Which of these 9 crystals of space group P-6 reaches an elastic constant C33 of 673.4 GPa (within 10.0 GPa)? We check one candidate after another with PBEsol calculations in the unnamed code.

Earlier calculations give the formation energy for each candidate:

```
candidate  formation energy (eV/atom)
TiTaVN3                         -1.33
TaMoN2                          -0.90
ZrTaVN3                         -1.28
TaVMoP3                         -0.90
HfTaVN3                         -1.27
Ta2VN3                          -1.24
Hf3Si3N8                        -1.21
Ta2NbN3                         -1.34
Zr3Si3N8                        -1.17
```

Earlier results for crystals of space group P-6 show that those with a higher formation energy mostly have a lower elastic constant C33. We use that to pick the next candidate.

First up is ZrTaVN3, with an elastic constant C33 of 606.9 GPa. Too low, so the next candidate should have a lower formation energy. We take Ta2NbN3 (-1.34 eV/atom) and get 682.6 GPa. This is close enough to the target of 673.4 GPa, so the search ends with this crystal after two runs.